## Exercise: setting the transverse strain of Fe (I4/mmm) by changing the strain along [100] under uniaxial stress

Using PBE in Quantum ESPRESSO, we search for the strain along [100] under uniaxial stress at which the transverse strain of Fe (I4/mmm) equals 0.12 % within 0.03 %. You can only run the calculation at the following settings: -1.6, -0.8, +0.8 and +1.6 %.

At +0.8 %, the first calculation gives −0.13 %.

The current value is too low. We know that a crystal that is stretched in one direction usually shrinks across it. That points to −0.8 % as the next setting, and it gives 0.13 %.

That meets the target of 0.12 % within the tolerance, and the search ends.